# Search over the biaxial strain in the (001) plane for a desired effective hole mass of Al2InN3 (Cmc2_1)

We want to find the biaxial strain in the (001) plane at which Al2InN3 (Cmc2_1) has an effective hole mass of 0.575 mₑ, allowing a tolerance of 0.006 mₑ. The calculations use PBE in CP2K 2026.2. The available settings for this search are -2, -1, 0, +1 and +2 %, so the answer has to be taken from these alone.

We begin at 0 %, which yields 0.619 mₑ. Because the value lies above the target and the direction is not yet known, we add a run at -2 %. It yields 0.698 mₑ.

Drawing a straight line through the two most recent points gives roughly +1.1 % for the target. The closest setting we can use is +1 %, and it yields 0.575 mₑ. The search is therefore complete after three runs.